# What biaxial strain in the (010) plane gives ZnCdSeS (Cm) the wanted mean nearest-neighbour distance

I want the biaxial strain in the (010) plane at which ZnCdSeS (Cm) has a mean nearest-neighbour distance of 2.4072 Å, to within 0.0020 Å. The runs are PET-MAD-S 1.6+D3(BJ) calculations in UPET. The settings available to me are -3, -1.5, 0, +1.5 and +3 %, and no others.

I start at -1.5 %, which gives 2.3955 Å. The last result is too low, and stretching a crystal usually moves its atoms apart. I therefore chose 0 % as the next setting. Result: 2.4075 Å. That is within the tolerance, so I stop here after two runs.